Which of 10 crystals that contain lead has a minimum direct gap of 1.839 eV, within 0.100 eV? To find out, the minimum direct gap is calculated with PBE in GPAW 26.7.0 for one candidate at a time. Geometries were taken from an earlier relaxation with r2SCAN.

The table below lists the mean atomic mass of each candidate, which is already known.

| candidate | structure | mean atomic mass (u) |
|---|---|---|
| TiPbS3 | P4mm | 70.25 |
| Sr2HfPbO6 | C2/m | 65.69 |
| CdPbS2 | P3m1 | 95.93 |
| ZnPb2Te2Se | P3m1 | 135.66 |
| Zr2Pb4Sb2O13 | Imm2 | 69.66 |
| ZrHfTiPb3O9 | P3m1 | 72.21 |
| SnPb2Te2Se | Imm2 | 144.55 |
| PbZrO3 | Amm2 | 69.28 |
| NbInPb2O6 | P4/mmm | 71.81 |
| SnPb3Te4 | P4/mmm | 156.34 |

For crystals that contain lead, earlier results link a higher mean atomic mass to a smaller minimum direct gap in most cases. The choice of the next candidate follows this rule.

1. A first calculation, for ZrHfTiPb3O9, yields a minimum direct gap of 2.844 eV.
2. Above the target as it is, this result calls for a crystal with a higher mean atomic mass. The choice falls on CdPbS2, with 95.93 u, which gives 1.880 eV.

This crystal is the one sought, and the search ends after two runs.